The search is for one of 9 films that contain aluminium with an ionisation energy of 5.82 eV, give or take 0.05 eV. Each candidate is calculated in turn with PBEsol in Quantum ESPRESSO 7.5. Earlier calculations already give the band gap of each candidate, as listed below.

```
candidate         crystal structure                    film  band gap (eV)
Al2SbAs(110)                      –  8 Å, Sb at the surface          0.432
AlGaInP3(11-20)                P3m1                   4.0 Å          1.905
AlIn2Cu3O6(100)                C2/m                  14.1 Å          0.183
ScAlCu2O4(010)                 C2/m                   4.5 Å          1.806
AlAuO2(11-20)                  R-3m                   8.7 Å          0.680
Al3Ga2As3P2(100)               Imm2                   4.0 Å          1.737
AlB2N3(11-20)                  P3m1                   6.9 Å          1.896
Ga3AlN4(010)                     Cm                   7.9 Å          1.957
Al2GaInP4(11-20)               P3m1                   3.9 Å          2.009
```

For films that contain aluminium, earlier results show that band gap and ionisation energy tend to rise together: a larger band gap mostly means a higher ionisation energy. We use this to pick the next candidate.

1. AlB2N3(11-20) goes first, and its ionisation energy comes out at 5.15 eV.
2. The value lies below the target. A crystal with a larger band gap should help, so Al2GaInP4(11-20) (2.009 eV) is next, giving 5.85 eV.

With this result, the search is over: this is the crystal we wanted, found after two runs.